Using HSE06@PBE in GPAW, the minimum direct gap is calculated for one candidate after another, in order to find which of 12 crystals of space group I-42d reaches 5.99 eV within 0.20 eV. The geometries used here come from a relaxation carried out beforehand with PBE.

The following table gives the mean atomic mass of all candidates, as known beforehand.

```
candidate  mean atomic mass (u)
MgSiSb2                      74
ZnCl2                        45
LiBO2                        12
MgSiN2                       20
CdBi2S4                      94
GeSn2N4                      52
LiInS2                       46
LiPN2                        16
LiInTe2                      94
CdSiAs2                      73
GeSiC2                       31
AgBO2                        38
```

The choice is guided by earlier results for crystals of space group I-42d: where the mean atomic mass is higher, the minimum direct gap mostly takes a smaller value.

1. The first crystal calculated is GeSn2N4, with a result of 1.42 eV.
2. To raise the result, the search moves to a lower mean atomic mass: LiBO2, with 12 u, gives 9.24 eV.
3. The last two results suggest, by a linear estimate, a mean atomic mass of about 29 u. GeSiC2 is closest among those left, at 31 u. It yields 2.39 eV.
4. The last two results, joined by a straight line, point to a mean atomic mass of about 21 u. The nearest candidate left is MgSiN2 (20 u), which gives 4.97 eV.
5. A straight line through the last two results puts the target at a mean atomic mass of about 16 u. Of the crystals left, LiPN2 comes nearest, with 16 u. It gives 5.97 eV.

As this agrees with the target value of 5.99 eV within the tolerance, this crystal is the one sought.